## The biaxial strain in the (0001) plane at which ZrSnTeS3 (P3m1) reaches a target density

We sought the biaxial strain in the (0001) plane at which the density of ZrSnTeS3 (P3m1) reaches 5.045 g/cm³, within 0.005 g/cm³, using PBE+D3(BJ) calculations in VASP 6.6.1. Only the settings -1.5, -1, -0.5 and 0 % can be computed.

We started at -0.5 % and obtained 5.011 g/cm³.

So far the result is too low. It is known that stretching a crystal usually lowers its density. The search therefore moves to -1 %. There the value is 5.042 g/cm³. This meets the tolerance. In total, the search required two runs.